For KScBr4 (Cmmm), the shear strain between [001] and [100] is sought at which the mean nearest-neighbour distance comes to 2.7454 Å within 0.0009 Å. The runs use PBE in VASP 6.6.1. Calculations are available only at the following settings: 0, +1.5, +3 and +4.5 %.

At 0 %, the first run yields 2.7475 Å. A value that is too high at an extreme setting leaves one direction open. The search moves to +1.5 %, which gives 2.7432 Å. Between the adjacent settings 0 % and +1.5 % the result passes through 2.7454 Å, but neither setting gives a value within the tolerance. The best available choice is 0 %, at 2.7475 Å. The target would be reached at about +0.7 % on a straight line between the two results.